A target mean nearest-neighbour distance sought within crystals of space group P3m1

This entry records the search for a crystal, among 12 crystals of space group P3m1, with a mean nearest-neighbour distance of 2.6404 Å, within 0.0100 Å. The mean nearest-neighbour distance is calculated with PBEsol in GPAW 26.7.0, one candidate at a time.

The following table lists the candidates together with their mean atomic mass, which is already known.

<table>
<tr><th>candidate</th><th>mean atomic mass (u)</th></tr>
<tr><td>Al2Ga2Sb3As</td><td>79</td></tr>
<tr><td>MgZnCd2S4</td><td>55</td></tr>
<tr><td>LaZnAgAs2</td><td>92</td></tr>
<tr><td>Zn2Ga5Ge</td><td>69</td></tr>
<tr><td>MnHgTeSe</td><td>116</td></tr>
<tr><td>GaAgTe2</td><td>108</td></tr>
<tr><td>AlGa3Sb4</td><td>90</td></tr>
<tr><td>ZrSi3Ge4</td><td>58</td></tr>
<tr><td>InAg</td><td>111</td></tr>
<tr><td>Co5CuPt2</td><td>94</td></tr>
<tr><td>Zr2Ge2SnC</td><td>76</td></tr>
<tr><td>Zn6TeSeS4</td><td>61</td></tr>
</table>

In earlier results for crystals of space group P3m1, those with a higher mean atomic mass have, for the most part, a larger mean nearest-neighbour distance. The selection of candidates takes this into account.

The first candidate is Zr2Ge2SnC, whose mean nearest-neighbour distance comes out as 2.4261 Å. Too low. The search turns to GaAgTe2, whose mean atomic mass of 108 u is higher, and finds 2.6383 Å. This is close enough to the target of 2.6404 Å, and the search concludes with this crystal after two runs.